A target minimum direct gap: choosing among crystals of space group I4_1/amd

We look for a minimum direct gap of 6.834 eV, within 0.100 eV, among 11 crystals of space group I4_1/amd, calculating one candidate at a time with LDA (VWN) in FLEUR MaX-R8.1. The crystal structures were relaxed beforehand with another method, PBEsol.

Here are the candidates with their known mean atomic mass:

| candidate | mean atomic mass (u) |
|---|---|
| ScAgO2 | 46.21 |
| NaScO2 | 24.99 |
| YAlN2 | 35.98 |
| LiInO2 | 38.44 |
| YInN2 | 57.94 |
| SiO2 | 20.03 |
| NaBiS2 | 74.02 |
| ScInN2 | 46.95 |
| KScO2 | 29.01 |
| ZrO2 | 41.07 |
| TiO2 | 26.62 |

Earlier results for crystals of space group I4_1/amd show that those with a higher mean atomic mass mostly have a smaller minimum direct gap. We use this to guide the choice.

Candidate one is TiO2, and its minimum direct gap is 2.375 eV.

This lies below the target. A crystal with a lower mean atomic mass comes next, namely SiO2 (20.03 u), and the result is 6.899 eV.

This crystal meets the target within the tolerance, and the search ends after two runs.